Selection of crystals of two elements by transverse speed of sound

Among 14 crystals of two elements, one is sought whose transverse speed of sound lies within 0.100 km/s of 6.111 km/s. Candidates are calculated one after the other, using PBE+D3 in SIESTA 5.4.2. Earlier calculations provide these values of the volume per atom:

\begin{tabular}{lrr}
\hline
candidate & structure & volume per atom (Å³) \\
\hline
InN & wurtzite & 16.2 \\
CdTe & zinc blende & 35.3 \\
CdTe & wurtzite & 35.0 \\
MgTe & zinc blende & 33.7 \\
MgTe & rock salt & 26.3 \\
CdS & wurtzite & 25.3 \\
GaN & wurtzite & 11.7 \\
ZnTe & zinc blende & 29.3 \\
MgSe & rock salt & 20.7 \\
CdSe & wurtzite & 28.8 \\
InSb & zinc blende & 36.0 \\
CuBr & zinc blende & 22.8 \\
AlN & wurtzite & 10.5 \\
AlSb & zinc blende & 29.9 \\
\hline
\end{tabular}

Earlier results for crystals of two elements show that a larger volume per atom mostly goes with a lower transverse speed of sound. This guides the choice of candidates.

InSb is calculated first. It gives 1.893 km/s. Too low. AlN is chosen next for its smaller volume per atom of 10.5 Å³. The result is 6.089 km/s. That is close enough to 6.111 km/s. This crystal is the one looked for.